The task is to locate the biaxial strain in the (11-20) plane for which the volume per atom of Zn2TeSe (P3m1) equals 26.1 Å³, with a tolerance of 0.1 Å³. All runs use PBE in GPAW. Calculations are available only at -0.75, 0, +0.75 and +1.5 %, so the question can be answered only for these settings.

A first calculation is made at 0 % and gives 26.4 Å³.

Given that stretching a crystal usually gives it more volume, and that the present value is too high, the setting -0.75 % follows. Its result is 26.1 Å³. That value is acceptable, and the search is complete.